### Finding the pressure that gives Ca4BiAs (I4mm) a target lattice parameter a

This search looks for the pressure that brings the lattice parameter a of Ca4BiAs (I4mm) to 4.613 Å within 0.004 Å, using VASP with PBEsol. The settings available for a run are 0, 0.5, 1, 1.5 and 2 GPa, and nothing in between.

At 0 GPa, the first calculation comes out at 4.649 Å. The result so far is too high. Since pressure usually shortens the lattice parameters, the next run moves to 1 GPa, which gives 4.603 Å.

Since the runs at 0 GPa and 1 GPa bracket the target, the next run is at 0.5 GPa, in between. The result is 4.625 Å. Neither 0.5 GPa nor 1 GPa gives a result within the tolerance, although the target 4.613 Å lies between them and no setting sits in between. We report 1 GPa as the closest, with 4.603 Å. Drawing a straight line between the two results suggests the target would be reached near 0.77 GPa.